Tuning the Fermi velocity of PdTe2 (CdI2 type) by pressure

At which pressure does the Fermi velocity of PdTe2 (CdI2 type) come to 6.415 ×10⁵ m/s, within 0.060 ×10⁵ m/s? We answer this with PBE calculations in CP2K. Runs are available at 0, 2, 4 and 8 GPa and at no other setting.

At 0 GPa, the first calculation yields 6.232 ×10⁵ m/s. Because the first run sits at an extreme setting and falls short of the target, every remaining candidate lies on one side of it. The next run uses 2 GPa and yields 6.521 ×10⁵ m/s. Between 0 GPa and 2 GPa, two adjacent settings, the result passes through 6.415 ×10⁵ m/s. Neither setting comes within the tolerance, and the search ends here. 2 GPa lies closest with 6.521 ×10⁵ m/s. A straight line through both results meets the target at about 1.3 GPa.